Screening crystals of 5 elements for a set value of Debye temperature

The goal is a crystal with a Debye temperature of 226.33 K, within 10.00 K, from among 13 crystals of 5 elements. Each candidate is computed separately using PET-OMat-S in UPET. Listed below is the mean atomic mass, already available, for each candidate.

| candidate | mean atomic mass (u) |
|---|---|
| Zn3Si2GeC3S3 (P31m) | 38.1 |
| MgCdHg2Te3S (Aem2) | 119.1 |
| MnCoNi2Pd2Pt2 (Pmmm) | 104.3 |
| Al2In2SbAs2P (Cmmm) | 73.3 |
| ZnCdHg3Te4Se (Cm) | 136.9 |
| Ti3AlCoNiRh2 (Amm2) | 61.8 |
| CdAg2HgAs2S6 (P1) | 72.6 |
| HfMn3Fe3Si4Ge2 (P1) | 59.1 |
| Zn2Cd2Te2SeS (Pm) | 90.2 |
| Al4NiCuRhRu (Pm) | 54.3 |
| Ti2Al2CoNiRh2 (Cmmm) | 59.1 |
| Zn2Cd2TeSeS2 (Amm2) | 78.3 |
| ZnCd2HgSe2S2 (Pm) | 89.1 |

The choice is guided by earlier results for crystals of 5 elements. In these, a higher mean atomic mass mostly accompanies a lower Debye temperature.

Ti2Al2CoNiRh2 is calculated first and gives a Debye temperature of 403.17 K.

This is too high, so a crystal with a higher mean atomic mass is next: ZnCd2HgSe2S2, with 89.1 u. It gives 201.44 K.

The result falls short of the target. The next candidate should have a lower mean atomic mass, and Zn2Cd2TeSeS2, at 78.3 u, is chosen. It yields 228.55 K.

This crystal fulfils the condition. The search ends after three runs.